### Al3NiPt (P3m1): volume per atom controlled by share of Ni replaced by Ti

A series of r2SCAN calculations with VASP was used to identify the share of Ni replaced by Ti at which the volume per atom of Al3NiPt (P3m1) comes to 17.2 Å³, within 0.1 Å³. Calculations are available only at the following settings: 0, 33.3, 66.7 and 100 %.

The first run, at 0 %, gives 14.8 Å³. The first run used the extreme setting and returned a value that was too low. This left settings on a single side of it, of which 66.7 % was tried next. The result was 16.5 Å³.

The straight line through the last two points meets the target at roughly 94 %. We therefore ran 100 %, the nearest available setting, and obtained 17.2 Å³. The tolerance is thus satisfied, and the search terminates after three runs.